Search among crystals that contain gallium for a prescribed formation energy

Calculations with PBE+U in VASP were performed for one candidate at a time, to identify which of 16 crystals that contain gallium has a formation energy of -1.42 eV/atom within 0.07 eV/atom.

Values of the volume per atom from earlier calculations are collected below for all candidates.

```
candidate	volume per atom (Å³)
GaNi2PO6 (Cmcm)	12.4
Cr2Ga2GeO8 (C2/m)	11.7
Eu3Ga3Sn4 (I-43d)	27.3
GdGa8Cu2Rh2 (Fmmm)	16.2
ZnGaCoO4 (Imma)	10.3
Gd2Ga3Ru (P6_3/mmc)	19.4
Gd3Ga3CoPd2 (P-6)	19.7
Mn3GaCu3O8 (C2/m)	13.6
MnGaAgO4 (Cmcm)	12.2
Ca3CrGaO6 (R-3c)	12.1
Sr3Eu2Ga9 (R-3m)	24.2
Gd3Ga2Cu6 (Im-3m)	17.8
Gd2Ga2Fe15C3 (R-3m)	12.5
Eu4Ga16Co3 (P4/mmm)	18.7
Gd3GaP3 (Pnma)	23.0
Gd2Ga7Fe (P4mm)	19.2
```

For crystals that contain gallium, earlier results indicate that the formation energy tends to be higher when the volume per atom is larger. This was used to select the next candidate.

1. Starting with GdGa8Cu2Rh2, the formation energy comes out as -0.39 eV/atom.
2. Too high. Moving to a smaller volume per atom, the next candidate is ZnGaCoO4 (10.3 Å³), which yields -1.83 eV/atom.
3. From a straight line through the previous two results, the target corresponds to a volume per atom of about 12.0 Å³. Ca3CrGaO6, at 12.1 Å³, is nearest among those left. Its result is -2.81 eV/atom.
4. Against the rule of thumb, Ca3CrGaO6 lies further from the target. Other factors than the volume per atom evidently matter. The search continues. Since the value falls short of the target, Mn3GaCu3O8 was taken next because of its larger volume per atom of 13.6 Å³. The result is -1.42 eV/atom.

This crystal meets the criterion, and the search stops here.